The search covers 9 crystals of space group Pm that contain nitrogen, with a target mean nearest-neighbour distance of 1.7366 Å and a tolerance of 0.0200 Å. The mean nearest-neighbour distance of one candidate at a time is calculated with r2SCAN in VASP. The mean atomic mass of each candidate is already known and is listed below.

```json
[
  {"candidate": "Hf3Ge3N8", "mean atomic mass (u)": 61.8},
  {"candidate": "TaW5N6", "mean atomic mass (u)": 98.7},
  {"candidate": "ScIn3N4", "mean atomic mass (u)": 55.7},
  {"candidate": "HfMoN", "mean atomic mass (u)": 96.1},
  {"candidate": "Sc3Ga3In2N8", "mean atomic mass (u)": 42.9},
  {"candidate": "La2C2BrN4Cl", "mean atomic mass (u)": 47.3},
  {"candidate": "Sc2GaInN4", "mean atomic mass (u)": 41.3},
  {"candidate": "Al3In2B3N8", "mean atomic mass (u)": 28.4},
  {"candidate": "HfSi5N8", "mean atomic mass (u)": 30.8}
]
```

Among crystals of space group Pm that contain nitrogen, those with a higher mean atomic mass have mostly had a larger mean nearest-neighbour distance in earlier results, and the search uses this as a guide.

1. First, Hf3Ge3N8 is calculated. Its mean nearest-neighbour distance is 1.9039 Å.
2. This is above the target, so the next candidate has a lower mean atomic mass: Sc2GaInN4, with a mean atomic mass of 41.3 u. It gives 2.0368 Å.
3. The result for Sc2GaInN4 moved away from the target, contrary to the working rule, so the mean atomic mass does not determine the outcome alone. The search continues. Since the value exceeds the target, a crystal with a lower mean atomic mass is chosen next. This is Al3In2B3N8, at 28.4 u, which gives 1.7289 Å.

The search ends here, since this crystal meets the target within the tolerance.